### Which of the crystals of space group I4/mmm has the wanted volume per atom?

vdW-DF-C09 calculations in SIESTA, done one candidate at a time, are used to find which of 10 crystals of space group I4/mmm has a volume per atom within 0.50 Å³ of 16.03 Å³. For all candidates, the mean atomic mass is known in advance:

| candidate | mean atomic mass (u) |
|---|---|
| TaAl3 | 65.47 |
| Al2Cu | 39.17 |
| Pt2Si | 139.41 |
| Cd5Te4S | 110.45 |
| PdP2 | 56.12 |
| Ba2Fe2S2OF2 | 56.05 |
| Na2La2SbCl5 | 62.28 |
| PdBi2 | 174.79 |
| Al2Ru | 51.68 |
| LaNi2Ge2 | 80.31 |

The choice is guided by earlier results for crystals of space group I4/mmm, in which a higher mean atomic mass mostly goes with a larger volume per atom. The search begins with LaNi2Ge2, for which the volume per atom is 17.05 Å³. The result lies above the target, so we pick TaAl3, whose mean atomic mass of 65.47 u is lower. Its result is 15.76 Å³. This matches the target of 16.03 Å³ within the tolerance, so this crystal is the one we were looking for, found after two runs.